Using PBEsol in Quantum ESPRESSO, we searched for the strain along [11-20] under uniaxial stress at which the transverse speed of sound of ZrSiC2 (P3m1) equalled 3.31 km/s within 0.01 km/s. Calculations were limited to the settings -1.2, 0, +1.2 and +2.4 %.

At 0 %, the first calculation gave 3.39 km/s. Too high, but one run alone did not reveal which way to move. A run at +1.2 % followed and gave 3.44 km/s. From the last two runs, a linear estimate put the target at about -1.9 %. The nearest setting we could use was -1.2 %. It gave 3.31 km/s. The result was close enough to 3.31 km/s, within the tolerance, and the search stopped here.